The target is a phonon-limited hole mobility at 300 K in the strained plane of 103 cm²/(V s) for GaN (wurtzite), within 3 cm²/(V s), and the setting to be found is the biaxial strain in the (11-20) plane. All runs use PBEsol in Quantum ESPRESSO. Mobilities combine HSE06 bands (VASP) with GGA electron–phonon couplings (Quantum ESPRESSO). Runs are possible at -1.6, -0.8, 0, +0.8 and +1.6 % and at no other setting.

We start at −0.8 %, which gives 90 cm²/(V s). Since the result is too low and the direction is not known from a single run, we try +0.8 %. This gives 50 cm²/(V s).

From the last two runs, a linear estimate places the target near −1.32 %. The run at −1.6 %, the nearest available setting, gives 103 cm²/(V s). With this result inside the tolerance, the search for 103 cm²/(V s) is complete after three runs.

The following table gives each run in turn, in the same order as the calculations were done.

```
strain (%),phonon-limited hole mobility at 300 K in the strained plane (cm²/(V s))
-0.8,90
0.8,50
-1.6,103
```